I wanted to find, among 9 crystals of space group Cm that contain nitrogen, one with a density of 15.88 g/cm³ give or take 0.40 g/cm³. Each candidate was calculated in turn with HSE06 in the unnamed plane-wave code. Here are the candidates with their known mean atomic mass:

| candidate | mean atomic mass (u) |
|---|---|
| Ga3BSb3N | 74.91 |
| Al5Ga3As4N4 | 43.74 |
| TaW2CN2 | 98.11 |
| Ga3BP3N | 40.86 |
| Ag3TeC3S2N3 | 49.45 |
| Ga2AsN | 57.09 |
| NbW2CN2 | 83.44 |
| TiW2CN2 | 75.93 |
| Ga3BAs3N | 57.34 |

I chose the next candidate using a trend from earlier results: for crystals of space group Cm that contain nitrogen, a higher mean atomic mass mostly means a higher density.

First I calculated Ga3BP3N and got 4.30 g/cm³. The value is too low, so TaW2CN2 is tried next for its higher mean atomic mass of 98.11 u. It gives 15.79 g/cm³. This is the one, and the search ends here.